Task: find the strain along the line at right angles to a shortest lattice vector under uniaxial stress at which the film height of Bi3Sb3Te6Se2S (single layer) reaches 7.305 Å, within 0.004 Å. Calculations with PBE in GPAW 26.7.0 answer this. Runs are possible only at 0, +1.5, +3 and +4.5 %.

Run 1 is at 0 %: 7.379 Å.

The first run already used a setting at the end of the range, and its value came out too high. That leaves only the settings on one side of it, so the next run uses +1.5 %. It gives 7.343 Å.

The last two runs, joined by a straight line, meet the target at roughly +3.1 %. The next run is at +3 %: 7.307 Å.

The target is met within the tolerance, which ends the search.